## Finding the biaxial strain in the (001) plane that gives HfTiO4 (I-4m2) a target band gap

Goal: a band gap of 2.302 eV for HfTiO4 (I-4m2), within 0.010 eV, by varying the biaxial strain in the (001) plane. All runs use PBE in CP2K 2026.2. Runs are possible only at -2.4, -1.6, -0.8 and 0 %.

At 0 %, the first calculation gives 2.202 eV. Result of the first run, at the edge of the range: too low. The search therefore moves to the only side left and runs -1.6 %, obtaining 2.346 eV. The linear estimate from the last two runs is about -1.11 %. The next run uses the nearest available setting, -0.8 %, and gives 2.272 eV. No setting meets the tolerance. -1.6 % and -0.8 % are neighbours whose results bracket 2.302 eV, and the closer of the two is -0.8 % at 2.272 eV. Linear interpolation places the target near -1.12 %.